The search seeks, among 8 crystals of space group I4mm that contain sulfur, one with an effective hole mass of 0.07 mₑ to within 0.01 mₑ, calculating each candidate in turn with PBE in VASP 6.6.1.

From earlier calculations, the candidates have the following minimum direct gaps.

| candidate | minimum direct gap (eV) |
|---|---|
| MgPb4Se4S | 0.736 |
| Ge5Te3SeS | 0.389 |
| ZnPb4Se4S | 0.814 |
| Pb5Te2SeS2 | 0.677 |
| SnPb4SeS4 | 0.384 |
| BePb4Se4S | 0.711 |
| Ge5Te2SeS2 | 0.536 |
| Pb5Te3SeS | 0.545 |

Candidates are selected according to a trend among crystals of space group I4mm that contain sulfur: earlier results show that a larger minimum direct gap mostly goes with a larger effective hole mass.

For Ge5Te2SeS2, the first candidate, the effective hole mass comes out as 0.16 mₑ. The value is too high. Ge5Te3SeS is calculated next, because its minimum direct gap of 0.389 eV is smaller. The result is 0.07 mₑ. This crystal is therefore the one sought, and the search ends.